At what biaxial strain in its plane does the maximum zone-centre phonon frequency without LO shift of Sn2TeS (single layer) come to 271 cm⁻¹, within 1 cm⁻¹? Calculations with PET-OMat-S in UPET answer this. Results are available solely for 0, +1, +2 and +4 %.

A first calculation at +1 % yields 267 cm⁻¹. The value is too low, and one run does not show which way to go, so 0 % is tried next: 264 cm⁻¹.

By a straight line through the two latest runs, the target lies at about +2.3 %, so +2 % is next, giving 271 cm⁻¹. This meets the target within the tolerance and concludes the search.